For Nb4Zn3Al6Si3 (Pmm2), the share of Zn replaced by Ag yielding a density of 5.79 g/cm³ to within 0.03 g/cm³ is sought. PBEsol calculations with VASP are used for this purpose. No settings other than 0, 33.3, 66.7 and 100 % were available for the calculations.

A value of 6.20 g/cm³ results from the initial calculation at 100 %.

The value from the first run at an extreme setting was found to be too high, which left settings on one side only. 33.3 % was taken next and gave 5.81 g/cm³. The target of 5.79 g/cm³ is thus met within the tolerance, and no further runs were required.